## Screening crystals of space group Pm-3m for a target elastic constant C44

I want to find, among 14 crystals of space group Pm-3m, one with an elastic constant C44 of 241.23 GPa, within 6.00 GPa. I compute the candidates one after another with PET-OMAD-S in UPET 0.3.1.

Before starting, I collect the known volume per atom of each candidate from earlier calculations in a table.

| candidate | volume per atom (Å³) |
|---|---|
| ScAl3N4 | 9.176 |
| AlIn3N4 | 11.691 |
| CaB6 | 10.049 |
| Sc3NbN4 | 10.766 |
| Ca3GeS | 28.018 |
| TiNb3N4 | 10.272 |
| Ta3InC | 15.815 |
| Sc3AlPb | 25.882 |
| Se | 21.601 |
| Sc3InB | 19.924 |
| CdNi3C | 11.031 |
| Sc3GaN4 | 10.797 |
| Ti3AlC | 14.193 |
| Y3InC | 23.031 |

In earlier results for crystals of space group Pm-3m, the ones with a larger volume per atom have mostly shown a lower elastic constant C44. This guides which candidate I try next.

I begin with AlIn3N4 and obtain an elastic constant C44 of 144.45 GPa. Too low. The next candidate has a smaller volume per atom: ScAl3N4 (9.176 Å³). The result is 240.48 GPa. The result is close enough to 241.23 GPa, so this crystal is my answer.